Find the strain along [0001] under uniaxial stress for which the mean nearest-neighbour distance of V2O3 (R-3c) is 1.981 Å, to within 0.001 Å. The mean nearest-neighbour distance comes from PBE calculations in VASP. The available settings are -1.5, 0, +1.5 and +3 %. There are no runs at any other setting.

We start at 0 %. That gives 1.972 Å.
The value so far is too low. Since stretching a crystal usually moves its atoms apart, the next setting to try is +3 %, on the side that this points to. It gives 1.981 Å.
1.981 Å at +3 %: on target. In total, two runs.